Using PET-OMAD-S in UPET 0.3.1, the bulk modulus is calculated candidate by candidate until one of the 10 crystals with the cubic Laves structure comes within 7 GPa of 125 GPa. Each candidate's mean nearest-neighbour distance comes from earlier calculations and is shown in the following table.

```
candidate  mean nearest-neighbour distance (Å)
NaSb2                                    3.321
TaV2                                     2.635
NaBi2                                    3.464
RbBi2                                    3.558
LuRh2                                    2.760
NbW2                                     2.779
HfW2                                     2.822
InPt2                                    2.806
SrRh2                                    2.847
YRh2                                     2.781
```

Within crystals with the cubic Laves structure, earlier results point to a lower bulk modulus for those with a larger mean nearest-neighbour distance, in most cases. This serves as a guide in the search.

For NaSb2, the first candidate, the result is 39 GPa. With the result too low, SrRh2 follows, having a smaller mean nearest-neighbour distance of 2.847 Å. It gives 126 GPa. Here the search is complete. This is the crystal that matches 125 GPa.